The task is to find a share of O replaced by F for TiSiO4 (Cmmm). At that share of O replaced by F, the distance to the site's neighbours should be 1.8847 Å, within 0.0100 Å. Calculations with PBE in GPAW 26.7.0 answer this. The settings at which a calculation may be performed are restricted to 0, 6.25, 12.5 and 25 %.

At 12.5 %, the first run yields 2.0900 Å. Too high so far. One point cannot show the trend. The next run is at 25 %, and it gives 2.0997 Å. The value moved away from the target. The direction must change. A run at 6.25 % gives 2.0854 Å. The last change helped but fell short. Continue in the same direction to 0 %. There the value is 1.8909 Å. This is within the tolerance. The search ends here.